Using the unnamed code with PBEsol, we calculate the maximum zone-centre phonon frequency without LO shift of 11 crystals of two elements one at a time, until one reaches 695 cm⁻¹ within 30 cm⁻¹.

From earlier calculations, the mean nearest-neighbour distance of each candidate is already known. The values are listed below.

```
candidate,structure,mean nearest-neighbour distance (Å)
SiSn,P3m1,2.5933
Na2Zn,I4/mcm,2.9325
InPt7,Fm-3m,2.7960
ReO3,ReO3 type,1.8734
Al4C3,R-3m,1.9651
HgSn2,fluorite,3.0130
W2Mo3,I4/mmm,2.7176
ZrH2,I4/mmm,2.0649
InPd,WC type,2.7574
HfO2,Pnma,2.1354
Ge3Sb4,P6_3/m,2.7046
```

To choose among the candidates, we use a trend seen in earlier results for crystals of two elements: those with a larger mean nearest-neighbour distance mostly show a lower maximum zone-centre phonon frequency without LO shift.

The first candidate is Ge3Sb4, and its maximum zone-centre phonon frequency without LO shift comes out as 212 cm⁻¹. That lies below the target, so we look for a smaller mean nearest-neighbour distance. The choice is HfO2, whose mean nearest-neighbour distance is 2.1354 Å, and the result is 690 cm⁻¹. Since this falls within the tolerance, this crystal is the answer, found after two runs.